Among 13 crystals of three elements, which one has a minimum direct gap of 3.3 eV, to within 0.2 eV? Candidates are calculated one after the other with WC in GPAW. The crystal structures used in these calculations had previously been relaxed with PBEsol.

For all candidates, the mean atomic mass is available in advance. The values are as follows.

```
candidate  structure  mean atomic mass (u)
NaMgF3          Cmcm                    21
ScAlN2          P3m1                    25
NbSbO4        P2_1/c                    46
GeSe4C          C2/m                    67
Be2CdN2        P-3m1                    32
CdSnO3           R32                    56
TaVO5           P2/m                    45
Cd2SeS           R3m                    84
K2PbF4        I4/mmm                    52
Cd2Sb2O7       Fd-3m                    53
HfSi3O8           C2                    33
AlGa2Sb3       I-4m2                    89
Ga2AsP          P3m1                    61
```

Previous calculations on crystals of three elements show a tendency for the minimum direct gap to be smaller when the mean atomic mass is higher. This tendency informs the choice of the next candidate. CdSnO3 is taken as the first candidate. The calculated minimum direct gap is 0.6 eV. This is too low, so a crystal with a lower mean atomic mass is chosen next: ScAlN2, with a mean atomic mass of 25 u. It gives 3.2 eV. This crystal is therefore the one sought, and the search ends after two runs.